## Target electron affinity: a search over films that contain phosphorus

Which of 11 films that contain phosphorus has an electron affinity of 3.583 eV, within 0.030 eV? The electron affinity is calculated one candidate at a time with PBE in Quantum ESPRESSO. For each candidate, the mean nearest-neighbour distance from earlier calculations is shown in the table.

```
candidate	crystal structure	film	mean nearest-neighbour distance (Å)
BaGaCuP2(100)	I-4m2	7.9 Å	2.5193
GaInP2(11-20)	P3m1	8.1 Å	2.4051
Ga5As2P3(100)	I-4m2	7.9 Å	2.3844
AlGaTlP3(010)	Imm2	8.0 Å	2.4072
AgPS3(110)	C2/m	11.3 Å	2.1422
AlP(110)	zinc blende	11.7 Å	2.3563
In4SbAsP2(010)	Cm	4.4 Å	2.5755
Al2InP3(100)	Cmc2_1	12.0 Å	2.3842
In5As2P3(11-20)	R3m	4.3 Å	2.5476
Al2In3P5(11-20)	R3m	4.1 Å	2.3968
Al2PN(100)	P-4m2	5.3 Å	2.0339
```

For films that contain phosphorus, a larger mean nearest-neighbour distance mostly goes with a smaller electron affinity. The choice of candidate follows this.

The search begins with Ga5As2P3(100). The calculated electron affinity is 3.993 eV.

This is too high. A crystal with a larger mean nearest-neighbour distance is next: In4SbAsP2(010), with 2.5755 Å. It gives 3.597 eV.

This is the crystal sought. The search ends after two runs.